We determine the biaxial strain in the (001) plane for which the volume per atom of Cu3Au (Cu3Au type) comes to 12.98 Å³, within 0.01 Å³, by a sequence of calculations with EAM in LAMMPS 22 Jul 2025. At settings other than -1.6, -0.8, 0, +0.8 and +1.6 %, no runs could be done.

A first run is made at 0 %. It gives 13.03 Å³.

It is known that stretching a crystal usually gives it more volume. With the current value too high, the search therefore moves to −0.8 %, where the result is 12.97 Å³. This lies within the tolerance, and the search ends after two runs.